Which share of In replaced by Al brings the volume per atom of In4As3P (Amm2) to 25.26 Å³, give or take 0.30 Å³? The calculations below, done with PW91 in GPAW, settle it. The available runs are at 0, 25, 50, 75 and 100 %, and computing at any other setting was not possible.

At 25 %, the first calculation comes out at 26.95 Å³. Since the value is too high and a single point gives no direction, I tried 0 % next, which gives 28.53 Å³. Based on a straight line through the previous two runs, about 52 % should do it. Running at 50 %, the nearest option, gives 25.43 Å³. With that, the target is met within tolerance and no further runs are needed.